At which biaxial strain in the (001) plane does the mean nearest-neighbour distance of Ti2V2CN (C2/m) come to 1.9449 Å, within 0.0010 Å? We answer this with calculations using GFN1-xTB in tblite. The setup permits runs at -0.5, 0, +0.5 and +1 %. No intermediate or further settings enter the calculation.

Starting at 0 %, we find 1.9376 Å. The current value is too low. Since stretching a crystal usually moves its atoms apart, the search moves to +0.5 %, which gives 1.9419 Å.

The last two runs define a line that meets the target at roughly +0.85 %. We take the nearest setting, +1 %, and get 1.9472 Å. Neither +0.5 % nor +1 % gives a result within the tolerance, although the target of 1.9449 Å lies between them and no setting exists in between. The closer of the two is +1 % with 1.9472 Å. Drawing a straight line between both results, we estimate +0.78 %.